A crystal with a chosen band gap among films with (110) faces that contain nitrogen

For 15 films with (110) faces that contain nitrogen I look for a band gap of 0.79 eV, allowing 0.10 eV. The band gap is calculated in GPAW with PBEsol, one candidate after another. For each candidate, the table gives its mean nearest-neighbour distance from earlier calculations.

```
candidate      crystal structure                    film  mean nearest-neighbour distance (Å)
Sc2InN3(110)              I4/mmm                   6.8 Å                                2.200
TiMoN(110)                I4_1md                   7.4 Å                                1.976
TiN(110)               rock salt                   8.9 Å                                2.037
YInN2(110)                P4/mmm                   4.8 Å                                2.267
ZrHfNbN3(110)               I4mm                   8.9 Å                                2.172
In2AsN(110)                    –   9 Å, N at the surface                                2.288
YAl2N3(110)               Cmc2_1                  10.0 Å                                1.926
AlN(110)             zinc blende                   6.2 Å                                1.830
TaNb2CN2(110)               I4mm                   6.6 Å                                2.118
BN(110)              zinc blende                   3.8 Å                                1.482
Ca3BN3(110)               P4/mmm                  10.0 Å                                1.882
In5As3N2(110)                  –  11 Å, N at the surface                                2.365
HfTiN2(110)               P4/mmm                   6.6 Å                                2.124
NaNO2(110)                  Imm2                  11.9 Å                                1.553
Ca2ZnN2(110)              I4/mmm                  10.0 Å                                2.038
```

In earlier results for films with (110) faces that contain nitrogen, crystals with a larger mean nearest-neighbour distance mostly had a smaller band gap. I rely on this when picking the next candidate. I start with AlN(110) and obtain 2.48 eV. Since the result lies above the target, I choose a candidate with a larger mean nearest-neighbour distance. It is In2AsN(110) (2.288 Å), and the result is 0.17 eV. On a straight line through the last two results the target lies at a mean nearest-neighbour distance of about 2.165 Å, so I go to ZrHfNbN3(110), which comes nearest among the rest at 2.172 Å. It yields 0.00 eV. This goes against the rule: ZrHfNbN3(110) lies further from the target than before. So mean nearest-neighbour distance alone does not settle the matter, and I continue. To bring the value up I take TiMoN(110), whose mean nearest-neighbour distance of 1.976 Å is smaller. It yields 0.00 eV. To bring the value up I take Ca3BN3(110), whose mean nearest-neighbour distance of 1.882 Å is smaller. It yields 0.74 eV. The search is complete after five runs, since this is the crystal sought.